**Setting the density of Cu5AgSn2 (Pmm2) through the biaxial strain in the (001) plane**

The goal is a density of 9.390 g/cm³ for Cu5AgSn2 (Pmm2), within 0.010 g/cm³. We look for the biaxial strain in the (001) plane that gives it. The runs use PBEsol in VASP. Nothing between the listed points is computed. The available settings are -1.6, -0.8, 0, +0.8 and +1.6 %.

We start at 0 %. The result is 9.412 g/cm³. Right now we are too high. From physics, stretching a crystal usually lowers its density. So the next run should use +1.6 %. That run gives 9.287 g/cm³. The runs at 0 % and +1.6 % enclose the target. So +0.8 %, lying between them, comes next. It gives 9.349 g/cm³. The target 9.390 g/cm³ is between two neighbouring settings, 0 % and +0.8 %. Each result is outside the tolerance. The closer of the two is 0 %, which gives 9.412 g/cm³. If we connect the two results with a straight line, it reaches the target at about +0.28 %.